### What biaxial strain in the (010) plane gives NiPd2PtSi4 (Pm) the mean nearest-neighbour distance we are after

You wanted to know what biaxial strain in the (010) plane brings the mean nearest-neighbour distance of NiPd2PtSi4 (Pm) to 2.368 Å, give or take 0.001 Å. I ran PBEsol calculations in VASP to find out. I should mention that I'm limited to -2, -1, 0, +1 and +2 %, and runs at any other setting aren't possible.

Starting at 0 %, I obtained 2.374 Å.

So far the value had come out too high. As stretching a crystal usually moves its atoms apart, the sensible next step was -2 %, and that run gave 2.364 Å.

Fitting a straight line to the last two runs points to about -1.2 %. The run at -1 %, as close to that as the settings allow, gave 2.368 Å.

That falls within the tolerance, so no further runs were needed.